**Screening crystals of three elements for a wanted longitudinal speed of sound**

This search covers 13 crystals of three elements and looks for a longitudinal speed of sound of 4.8 km/s within 0.2 km/s, using MACE-MPA-0 as implemented in MACE for one candidate after another.

Earlier calculations give the volume per atom for each candidate, as listed below.

| candidate | structure | volume per atom (Å³) |
|---|---|---|
| RbKTe3 | Cmc2_1 | 42.7 |
| Y2C3N6 | C2/m | 13.0 |
| Pt6Si2Ge | P31m | 15.3 |
| SnPTe3 | P2_1/c | 32.7 |
| Si3Sn9O16 | C222 | 14.9 |
| ScBO3 | R-3c | 10.3 |
| AlCo2W | P4/mmm | 12.3 |
| Mg4BeSe5 | I-4 | 25.0 |
| MnCd2Cu | P4/mmm | 17.2 |
| TaNbSi4 | P2 | 14.6 |
| Ta8BC3 | P422 | 13.2 |
| NaSbO3 | P4/mbm | 11.9 |
| Fe5Pt2Os | Cmmm | 13.3 |

For crystals of three elements, earlier results show a longitudinal speed of sound that is mostly lower where the volume per atom is larger. We let this guide which candidate to try.

For Y2C3N6, the first candidate, the longitudinal speed of sound is 7.0 km/s. That is too high, so next we take a crystal with a larger volume per atom: Mg4BeSe5, whose volume per atom is 25.0 Å³. It gives 5.0 km/s. That meets the target of 4.8 km/s within the tolerance, and the search stops here.